I search for the biaxial strain in the (0001) plane that gives WS2 (P6_3/mmc) a band gap of 0.823 eV (tolerance 0.006 eV), calculating with LDA in Elk 10.4.9. The geometries come from an earlier relaxation with PBE+D3(BJ). I can only run the calculations at -2.4, -1.2, 0, +1.2 and +2.4 %.

I start at 0 %, which gives 0.801 eV. That is too low, and one run does not tell me which way to move, so I try +1.2 % next. It gives 0.791 eV. The linear estimate from the last two runs is about -2.6 %. Nearest setting available: -2.4 %. Result: 0.846 eV. From a straight line through the last two runs the target should lie at about -0.9 %. At -1.2 %, the closest I can use, I get 0.821 eV. Close enough to 0.823 eV. I stop the search after four runs.